# Finding a crystal with a target density of states near the Fermi level among films with (100) faces that contain tungsten

Among 9 films with (100) faces that contain tungsten, I looked for one with a density of states near the Fermi level of 1.03 states/eV per atom (within 0.02 states/eV per atom), calculating candidates one by one with PBE in the unnamed plane-wave code.

Listed here is the mean nearest-neighbour distance of each candidate, as obtained in earlier calculations.

```
candidate,crystal structure,film,mean nearest-neighbour distance (Å)
Ta3NbWC5(100),–,"9 Å, W at the surface",2.0938
TaWN2(100),Imm2,5.8 Å,2.0995
TaWSi2GeSn(100),–,"8 Å, Sn at the surface",2.6604
TaPtWSi2Ge(100),–,"8 Å, Pt at the surface",2.6377
TaWSi2Ge2(100),C2/m,16.4 Å,2.6542
Ru3W3Se2O10(100),–,"10 Å, Se at the surface",1.9994
WO2(100),rutile,10.0 Å,1.9385
TiW2(100),C2/m,7.8 Å,2.6498
WMoSi4(100),Cmmm,9.1 Å,2.5412
```

Earlier results for films with (100) faces that contain tungsten show that those with a larger mean nearest-neighbour distance mostly also have a higher density of states near the Fermi level, and this is used to guide the choice of candidates.

The calculation for TiW2(100), the first candidate, gives 1.17 states/eV per atom. The value is too high. Moving to a smaller mean nearest-neighbour distance, the next candidate was WMoSi4(100), with 2.5412 Å, and it gave 0.48 states/eV per atom. A linear estimate from the last two results points to a mean nearest-neighbour distance near 2.6278 Å. The closest remaining candidate is TaPtWSi2Ge(100), at 2.6377 Å, which gives 0.67 states/eV per atom. After three runs, the search has not found a suitable crystal. The results and the guiding rule place the wanted mean nearest-neighbour distance between 2.6377 Å and 2.6498 Å, yet no candidate left to try lies in that interval. The nearest value came from TiW2(100), with 1.17 states/eV per atom.